One candidate at a time, mBJ runs in VASP 6.6.1 look for a crystal among 16 crystals of three elements with a minimum direct gap of 0.91 eV, within 0.20 eV. The structures were relaxed beforehand with r2SCAN, a different method. Known mean atomic mass of the candidates:

```
candidate,mean atomic mass (u)
Cd2SiO4 (I4/mmm),45.27
ZrHfO4 (Pc),55.62
ZnGeO3 (R-3),37.20
Al5As4P (R3m),46.56
Sc3InN4 (P2_1/m),38.21
LuVSe4 (I4_1/amd),90.30
AlGa5N6 (R3),38.30
HfWO5 (C2),63.19
Sr2Cl2O (Cmmm),52.43
Hg3SeS2 (R3),124.14
YAlO3 (P6_3/mmc),32.78
ZrHfO4 (R-3m),55.62
ScInO3 (R-3),41.55
AlAsS4 (I-4),38.36
CsSnI3 (cubic perovskite),126.46
MgCO3 (R-3c),16.86
```

For crystals of three elements, earlier results suggest that the minimum direct gap is mostly smaller where the mean atomic mass is higher, so the choice follows the mean atomic mass.

Starting with AlGa5N6, the calculated minimum direct gap is 3.43 eV. The result is too high. Next comes HfWO5, whose mean atomic mass is higher (63.19 u). It gives 3.53 eV. Moving away from the target, HfWO5 shows that mean atomic mass is not the only factor. The search goes on. To come down, the next choice is LuVSe4, whose mean atomic mass of 90.30 u is higher. It gives 0.78 eV. The result meets the target of 0.91 eV, which ends the search with this crystal.